Of 11 crystals of space group P-42_1m that contain oxygen, the one whose mean nearest-neighbour distance equals 1.91 Å to within 0.01 Å is to be identified. Calculations are done singly, with PBEsol using GPAW.

As a guide, the mean atomic mass of each candidate is tabulated below.

```
candidate   mean atomic mass (u)
HfWO4                       71.1
AlPO4                       20.3
Ba2MgGe2O7                  46.4
VAlO4                       23.7
TiGeO4                      30.7
AlAsO4                      27.7
GeSnO4                      42.6
HfGeO4                      52.5
WO3                         58.0
TiVO4                       27.1
TaAlO4                      45.3
```

In earlier work on crystals of space group P-42_1m that contain oxygen, crystals with a higher mean atomic mass have mostly shown a larger mean nearest-neighbour distance. The next candidate is chosen with this in mind. The first calculation, for GeSnO4, yielded 1.93 Å. The value lies above the target. The next calculation was for TiGeO4, which has a lower mean atomic mass (30.7 u), and the result was 1.91 Å. The result matches the target of 1.91 Å, so this is the crystal that was looked for. The search took two runs.